### Pressure and the density of Mg3Zn2O5 (I4/mmm)

For Mg3Zn2O5 (I4/mmm), the question was at which pressure its density would equal 5.07 g/cm³, within 0.03 g/cm³. It was answered with PBE calculations run in VASP. The calculations could be set up only at the following settings: 0, 5, 10 and 20 GPa.

The first calculation was done at 0 GPa and gave 4.79 g/cm³. At this point the result was too low. It is known that pressure raises the density, so the search moved to 5 GPa. This gave 4.93 g/cm³. From the last two runs, a linear estimate placed the target near 10.0 GPa. The closest setting that could be used was 10 GPa, where the value was 5.06 g/cm³. That value was close enough to 5.07 g/cm³, and the search stopped there, having taken three runs.